Which of 9 crystals of space group P-4m2 that contain antimony has a lattice parameter a of 4.347 Å, to within 0.020 Å? We calculate the lattice parameter a one candidate at a time with PET-OMat-S+D3(BJ) in UPET 0.3.1.

The mean atomic mass is already known for every candidate and is listed below.

```
candidate	mean atomic mass (u)
Ga2SbAs	84
GaAlSb2	85
Ga3InSb4	101
Ga2SbP	73
ZrTiCo2Sb2	83
AlGaIn2Sb4	102
GaInSb2	107
Ga4Sb2AsP	79
Al2SbP	52
```

The choice is guided by a trend seen in earlier results for crystals of space group P-4m2 that contain antimony: a higher mean atomic mass mostly means a larger lattice parameter a. Our first choice is AlGaIn2Sb4, with a result of 4.487 Å. We need a lower value, so we choose GaAlSb2 with its lower mean atomic mass of 85 u. It gives 4.348 Å. This crystal is the one we were looking for.